# Screening of films with (110) faces for a target electron affinity

The aim was to identify, among 10 films with (110) faces, a crystal whose electron affinity equals 2.5 eV to within 0.1 eV. Calculations at the PBE0@PBE level were run with GPAW 26.7.0 for one candidate at a time. The calculations were based on structures relaxed in advance with PBE. Values of band gap from earlier calculations are collected below for all candidates.

| candidate | crystal structure | film | band gap (eV) |
|---|---|---|---|
| AgGaS2(110) | I-42d | 10.2 Å | 3.401 |
| BP(110) | – | 11 Å, P at the surface | 1.681 |
| AlN(110) | zinc blende | 15.6 Å | 4.718 |
| Ca3BN3(110) | P4/mmm | 12.6 Å | 2.404 |
| SiC(110) | zinc blende | 9.3 Å, H-capped | 3.614 |
| HfSnS4(110) | I4_1/a | 6.6 Å | 1.483 |
| GaP(110) | zinc blende | 9.7 Å | 2.325 |
| SiO2(110) | I-4 | 18.8 Å | 6.425 |
| GaAs(110) | zinc blende | 12.2 Å | 2.093 |
| LiZnP(110) | half-Heusler | 6.1 Å | 2.245 |

Since, for films with (110) faces, a larger band gap has mostly been accompanied by a smaller electron affinity in earlier results, candidates are chosen with this in view.

AlN(110) was calculated first, yielding an electron affinity of 2.3 eV.

The value falls short of the target. Accordingly, SiC(110), whose band gap is smaller at 3.614 eV, was calculated next and yielded 2.4 eV.

The target of 2.5 eV is thus met within the tolerance, and the search is concluded after two runs.